**Solving for biaxial strain in the (111) plane: the density of LiMg2Pt (Heusler)**

The task: find the biaxial strain in the (111) plane at which LiMg2Pt (Heusler) has a density of 6.068 g/cm³, to within 0.010 g/cm³. We compute with PBE in GPAW 26.7.0. Runs are possible at -1, 0, +1 and +2 %, and at no other setting.

The first run, at 0 %, gives 6.256 g/cm³.

The current result is too high. We use the fact that stretching a crystal usually lowers its density and choose +1 % as the next setting. This run gives 6.158 g/cm³.

The last two runs, joined by a straight line, reach the target near +1.9 %. The run at +2 %, the nearest setting, returns 6.062 g/cm³.

The result meets the target 6.068 g/cm³ within the tolerance, and we stop here after three runs.